The task was to find the biaxial strain in the (110) plane at which the strain normal to the plane of TiH2 (I4/mmm) reached -1.0 %, within 0.2 %. This was determined with revPBE calculations in SIESTA. Runs were possible only at -1, -0.5, +0.5 and +1 %.

The first run, at +1 %, gave -1.9 %. Because a crystal that is stretched in a plane usually gets thinner across it, and because the value so far was too low, the search continued with +0.5 %. This run gave -1.0 %. The tolerance was met, and the search ended here.